Using PBE in GPAW 26.7.0, we look for the biaxial strain in the (110) plane that brings the volume per atom of LaIn2Sn (P4/mmm) to 27.822 Å³, allowing a tolerance of 0.030 Å³. No settings other than 0, +0.5, +1 and +1.5 % were considered in the runs.

A first calculation at 0 % gives a value of 27.494 Å³.
The current value is too low, and the physics offers a clear guide here: stretching a crystal usually gives it more volume. Following this, the search turns to +0.5 %, where the value is 27.657 Å³.
From a linear estimate based on the last two runs, the target should lie near +1.01 %. A run at the nearest available setting, +1 %, gives 27.842 Å³.
That result is close enough to the target, so no further runs are needed. In total the search took three runs.